For Al2SbP (P-4m2), we search for the pressure that gives a lattice parameter a of 4.0756 Å, within 0.0040 Å. Each run uses SCAN in GPAW 26.7.0. Only 0, 1, 2 and 4 GPa are available as settings for the runs.

We begin with 0 GPa, which gives 4.1013 Å. So far the result is too high. We know that pressure usually shortens the lattice parameters, so the next run uses 2 GPa and gives 4.0650 Å. A straight line through the last two runs reaches the target at about 1.4 GPa. The nearest available setting is 1 GPa, which gives 4.0826 Å. No setting reaches 4.0756 Å within the tolerance. The target lies between the results for 1 GPa and 2 GPa, but neither comes close enough. The closest is 1 GPa, with 4.0826 Å. A straight line between the two results reaches 4.0756 Å at about 1.4 GPa.